Search among films that contain gallium for a given ionisation energy

Among 11 films that contain gallium, one is sought whose ionisation energy lies within 0.080 eV of 6.497 eV. The ionisation energy is obtained candidate by candidate from LDA calculations in VASP. For each candidate, the mean nearest-neighbour distance has already been calculated. The values are as follows.

| candidate | crystal structure | film | mean nearest-neighbour distance (Å) |
|---|---|---|---|
| AlGaO3(001) | C2/m | 16.5 Å | 1.8298 |
| Ga3InO6(100) | – | 12 Å, In at the surface | 1.8630 |
| Ga2InSbAs2(11-20) | P3m1 | 8.4 Å | 2.4844 |
| GaN(110) | zinc blende | 11.0 Å | 1.8956 |
| Al2GaInO6(10-10) | P-3m1 | 8.2 Å | 1.8690 |
| Al3GaO6(0001) | – | 9 Å, Ga at the surface | 1.8067 |
| GaInAsN(11-20) | R3m | 3.6 Å | 2.0667 |
| Al3GaAsP3(11-20) | R3m | 3.9 Å | 2.2939 |
| Sc3Ga2N5(100) | C2/m | 7.0 Å | 2.0162 |
| Ga3SbAsP(100) | Imm2 | 4.0 Å | 2.3591 |
| GaBP2(11-20) | R3m | 7.0 Å | 2.0200 |

Among films that contain gallium, a larger mean nearest-neighbour distance has mostly gone with a lower ionisation energy in earlier results, and the choice is guided by this. Starting with GaBP2(11-20), one obtains 5.568 eV. The value lies below the target, so Al3GaO6(0001), whose mean nearest-neighbour distance of 1.8067 Å is smaller, is calculated next, giving 6.537 eV. As the value meets the target of 6.497 eV within the tolerance, the search ends with this crystal.